Target: a mean nearest-neighbour distance of 2.0982 Å for ZrSnPb2O6 (R3m), within 0.0009 Å. The setting varied is pressure, and each run uses LDA in VASP 6.6.1. Only the following settings can be calculated: 0, 2.5, 5 and 7.5 GPa.

First run: 2.1044 Å at 0 GPa. So far the value is too high. It is known that pressure usually brings the atoms closer together. Accordingly, 5 GPa is tried next and gives 2.0924 Å. From the last two runs, a linear estimate places the target at roughly 2.6 GPa. The run at 2.5 GPa, the nearest setting, yields 2.0983 Å. The result is close enough to the target, and no further runs are needed.